Which of 17 crystals that contain fluorine has a volume per atom of 15.27 Å³, within 0.40 Å³? The volume per atom is calculated with PBEsol in SIESTA, one candidate at a time. The candidates and their known mean atomic mass:

```
candidate      structure  mean atomic mass (u)
MnGa2FeF10          C2/m                 31.44
InH2F             P4/mmm                 33.96
KHF2              I4/mcm                 19.53
ZnCdPF             P-6m2                 56.94
GeF2            P4_12_12                 36.88
Li4NF               R-3m                 10.13
K2PbClF6           Fm-3m                 43.48
CaHF              P4/nmm                 20.03
NaFeF3              Cmcm                 27.17
CaHF        half-Heusler                 20.03
K2PtF4            I4/mmm                 49.90
TiZnF6               R-3                 28.40
NbSF2             P4/mmm                 40.74
K2SnF4            I4/mmm                 38.99
BiCN2F              Cmcm                 53.60
BaSrF4              R-3m                 50.16
SiPbF6               R-3                 43.66
```

In earlier results for crystals that contain fluorine, mean atomic masses and volumes per atom mostly rise together: a higher mean atomic mass, a larger volume per atom. The selection follows this trend.

The first candidate is Li4NF, with a volume per atom of 10.15 Å³.

Since that is too low, MnGa2FeF10, with a higher mean atomic mass of 31.44 u, is next. Result: 12.89 Å³.

From the last two results, a linear estimate puts the target near a mean atomic mass of 49.95 u. The next candidate is therefore K2PtF4, with 49.90 u. It gives 17.78 Å³.

A straight line through the last two results puts the target at a mean atomic mass of about 40.42 u. Nearest among the rest is NbSF2 (40.74 u), which gives 19.33 Å³.

NbSF2 breaks the rule of thumb: its result lies further from the target, so more than the mean atomic mass plays a part. Since that is too high, InH2F, with a lower mean atomic mass of 33.96 u, is next. Result: 15.41 Å³.

The crystal fits the target 15.27 Å³. The search is finished.